Searching crystals that contain boron for a chosen density

The aim was to find, among 10 crystals that contain boron, one whose density is 2.692 g/cm³ to within 0.100 g/cm³, calculating candidates one after another with GFN1-xTB in tblite 0.8.0. We already had the mean atomic mass of each candidate, listed here.

| candidate | structure | mean atomic mass (u) |
|---|---|---|
| B6AsP2N3 | Cm | 20.31 |
| B4SbP3 | Amm2 | 32.24 |
| B5As2N3 | R3m | 24.59 |
| B8AsN7 | Fmm2 | 16.22 |
| B2PN | Cmm2 | 16.65 |
| ScB7P8 | P-6m2 | 23.03 |
| B4As3N | Pmm2 | 35.25 |
| AlB3P4 | P3m1 | 22.91 |
| InB3N4 | P-43m | 25.41 |
| In3BAs2P2 | R3m | 70.88 |

For crystals that contain boron, earlier results show a higher density mostly where the mean atomic mass is higher, so this trend guides the search.

Starting with B4SbP3, we obtain 4.086 g/cm³.

The result exceeds the target, so the next choice was B8AsN7, with its lower mean atomic mass of 16.22 u. It gives 2.749 g/cm³.

That is close enough to the target, 2.692 g/cm³, and the search ends with this crystal after two runs.